### Setting the mean nearest-neighbour distance of InTe (rock salt) by thickness of a film with (110) faces

The target is a mean nearest-neighbour distance of 3.0037 Å for InTe (rock salt), within 0.0040 Å. I varied the thickness of a film with (110) faces and calculated each setting with PBEsol in GPAW. The runs are limited to 4.4, 8.7, 13.1 and 17.4 Å.

Starting at 8.7 Å, I got 2.9729 Å.

The result falls short of the target. One run can't tell me which way to move, so I tried 13.1 Å as well. It came out at 3.0016 Å. That is close enough to the target of 3.0037 Å, and I stopped there.